The task is to find a formation energy of -0.79 eV/atom, within 0.10 eV/atom, among 12 crystals of space group Pnma. Candidates are calculated one at a time using PBE+U in VASP 6.6.1.

The known mean atomic mass of all candidates is listed in the following table.

| candidate | mean atomic mass (u) |
|---|---|
| GdNiPb | 141.0 |
| YNiBO4 | 31.8 |
| EuTb2Pd3 | 131.5 |
| NaVRhO4 | 34.4 |
| NiTeO3 | 46.9 |
| Ba2CrO4 | 55.8 |
| NaMnF3 | 27.0 |
| GdDyAl | 115.6 |
| MnFeAuO4 | 53.1 |
| Nd2EuFeGe2 | 106.9 |
| LiMnCO4 | 19.7 |
| NaGdGeO4 | 45.3 |

The choice is guided by earlier results for crystals of space group Pnma: where the mean atomic mass is higher, the formation energy is mostly higher as well.

The first candidate is NaVRhO4, and its formation energy comes out as -1.92 eV/atom. This is too low, so the next candidate has a higher mean atomic mass: Ba2CrO4, with 55.8 u. It gives -2.77 eV/atom. Against the rule of thumb, Ba2CrO4 took the value further from the target. The mean atomic mass alone does not decide the outcome, and we go on. To raise the value, the next candidate has a higher mean atomic mass. This is GdNiPb at 141.0 u, giving -0.39 eV/atom. The straight line through the last two results reaches the target at a mean atomic mass of about 126.7 u. Next is EuTb2Pd3, whose mean atomic mass of 131.5 u is nearest, and the result is -0.79 eV/atom. This is within the tolerance, so this crystal is the one sought.